Using Quantum ESPRESSO 7.5 with PBEsol, we searched for the biaxial strain in the (001) plane that brought the in-plane stress of Mn2SeO (P-4m2) to −2.09 GPa, within a tolerance of 0.20 GPa. Only the settings -2, -1, +1 and +2 % were available for the calculations.

We started at −1 % and obtained −1.12 GPa. The value obtained so far was too high. Since more stretching needs more tensile stress, the search moved to −2 %, which gave −2.21 GPa.

This met the target of −2.09 GPa within the tolerance, completing the search after two runs. From interpolation between the runs, the exact target of −2.09 GPa was estimated at about −1.89 %.